**Finding a crystal with a given minimum direct gap among crystals that contain aluminium**

Here is a search problem. Which of these 10 crystals that contain aluminium has a minimum direct gap of 1.7 eV to within 0.1 eV? We answer it with GPAW at the PBEsol+D3 level, one candidate after another. Keep in mind that the geometries come from an earlier relaxation with PBE. The table below gives the mean atomic mass of each candidate, which is known beforehand.

```json
[
  {"candidate": "AlGaInN3", "structure": "Cm", "mean atomic mass (u)": 42},
  {"candidate": "AlIn2N3", "structure": "I-4m2", "mean atomic mass (u)": 50},
  {"candidate": "GaAlP2", "structure": "P-4m2", "mean atomic mass (u)": 40},
  {"candidate": "Al2O3", "structure": "R-3c", "mean atomic mass (u)": 20},
  {"candidate": "AlGa2As2P", "structure": "Imm2", "mean atomic mass (u)": 58},
  {"candidate": "GaAlAs2", "structure": "P3m1", "mean atomic mass (u)": 62},
  {"candidate": "Al3Ga3Sb3As2P", "structure": "P31m", "mean atomic mass (u)": 70},
  {"candidate": "Al2TeO6", "structure": "Cmmm", "mean atomic mass (u)": 31},
  {"candidate": "AlGa5N6", "structure": "P3m1", "mean atomic mass (u)": 38},
  {"candidate": "Al4Sb3P", "structure": "Amm2", "mean atomic mass (u)": 63}
]
```

This trend holds for crystals that contain aluminium in earlier results: a higher mean atomic mass mostly comes with a smaller minimum direct gap. It helps us decide which candidate to try. The first candidate is AlGaInN3. Its minimum direct gap comes out as 1.2 eV. Since the result is too low, AlGa5N6 comes next. Its mean atomic mass of 38 u is lower. The calculation gives 2.0 eV. The last two results define a straight line that meets the target at a mean atomic mass of around 40 u. The nearest remaining crystal is GaAlP2 (40 u), which gives 1.5 eV. The search ends without finding a suitable crystal. By our rule and the values computed so far, the mean atomic mass should lie between 38 u and 40 u, yet none of the remaining candidates falls there. The closest result was for GaAlP2, which gave 1.5 eV.